Calculations with PBE in Quantum ESPRESSO 7.5 are used to find the pressure that brings the volume per atom of AlCu (CsCl type) to 12.943 Å³, within 0.040 Å³. Calculations are available only at the following settings: 0, 2, 4, 6 and 8 GPa.

Starting at 0 GPa, the value comes out as 13.321 Å³.

The value so far is too high. Since pressure lowers the volume per atom, the next run uses 2 GPa, which gives 13.175 Å³.

A straight line through the last two runs reaches the target at about 5.2 GPa. The nearest available setting, 6 GPa, gives 12.760 Å³.

By a linear estimate, the target lies at about 4.2 GPa. The next run uses the nearest available setting, 4 GPa, and gives 12.930 Å³.

The value falls inside the tolerance around the target, 12.943 Å³, and the search ends.